Question: which of 9 crystals that contain gallium reaches a minimum direct gap of 0.4 eV, within 0.1 eV? I answer it one calculation at a time, with PW91 in GPAW. Known mean nearest-neighbour distances of the candidates, from earlier calculations:

| candidate | structure | mean nearest-neighbour distance (Å) |
|---|---|---|
| GaBP2 | P3m1 | 2.0961 |
| AlGaS3 | Cm | 2.3194 |
| Al2GaSb2As | I-4m2 | 2.5985 |
| AlGaInP3 | P3m1 | 2.4157 |
| AlGaSe3 | Cm | 2.4687 |
| GaN | NiAs type | 2.1599 |
| AlGaInP3 | Imm2 | 2.4250 |
| AlGa2As3 | P3m1 | 2.4865 |
| ScGaN2 | P3m1 | 2.0199 |

Earlier results for crystals that contain gallium show that those with a larger mean nearest-neighbour distance mostly have a smaller minimum direct gap. I use this to choose candidates. First candidate: AlGaInP3 (Imm2). Result: 1.3 eV. That is above the target. Next is Al2GaSb2As, with a larger mean nearest-neighbour distance of 2.5985 Å. Result: 0.4 eV. This crystal meets the target. Done after two runs.